Target bulk modulus of Ge2N2O (Cmc2_1) reached through the share of Ge replaced by Ti

The aim is a bulk modulus of 101 GPa for Ge2N2O (Cmc2_1), within 1 GPa. The share of Ge replaced by Ti required is searched for with HSE06 in the unnamed code. Calculations are available for 25, 50, 75 and 100 % only.

Starting at 25 %, a value of 91 GPa is obtained.

Since the value at the extreme setting was already too low, the search is limited to the settings on one side. 50 % is tried next and gives 101 GPa.

The target of 101 GPa is met within the tolerance, and the search is stopped.